# Which of the crystals of four elements has the wanted minimum direct gap

The task is to find, among 14 crystals of four elements, one with a minimum direct gap of 3.920 eV within 0.200 eV. Each candidate is calculated in turn with r2SCAN in GPAW. The crystal structures were relaxed beforehand with another method, PBEsol. The mean atomic mass of each candidate is already known:

\begin{tabular}{lr}
\hline
candidate & mean atomic mass (u) \\
\hline
Al2Ga2Sb3As (P-4m2) & 79 \\
Sr2HfSnO6 (I4/m) & 57 \\
LuYAl2O6 (P-3m1) & 41 \\
Al2GaInN4 (I-4) & 37 \\
RbGeI2Br (Cm) & 98 \\
Sr2HfSnO6 (P4/mmm) & 57 \\
AlGaIn4P6 (Cm) & 62 \\
Li2ZrMoO6 (R3) & 30 \\
Al2GaIn3P6 (P3m1) & 54 \\
GaIn2AsP2 (I-4m2) & 73 \\
Sc2AlGaO6 (P-6m2) & 28 \\
CsRbPtI6 (F-43m) & 131 \\
K2TaSbO6 (Fm-3m) & 48 \\
In2AgAuS4 (P222\_1) & 83 \\
\hline
\end{tabular}

Earlier results for crystals of four elements show that those with a higher mean atomic mass mostly have a smaller minimum direct gap. This guides the choice of the next candidate. The search begins with AlGaIn4P6, which gives 1.498 eV. That is too low, so a crystal with a lower mean atomic mass comes next: Sc2AlGaO6, with a mean atomic mass of 28 u. It gives 3.987 eV. This is the crystal that was looked for, so the search ends here.